The question is at which strain along [11-20] under uniaxial stress the uniaxial stress of Mg3TeSeS (P3m1) reaches 0.102 GPa, to within 0.020 GPa. We answer it by calculation with CHGNet 0.3.0 in the chgnet package. We should keep in mind that runs can only be made at the following settings: -1, -0.5, +0.5 and +1 %.

The first calculation is done at -1 %. It gives -0.215 GPa.

The value so far is too low. Since more stretching needs more tensile stress, the next setting should lie on the side this indicates, and so we take +0.5 %, which gives 0.104 GPa.

This result is within the tolerance, so the search is finished.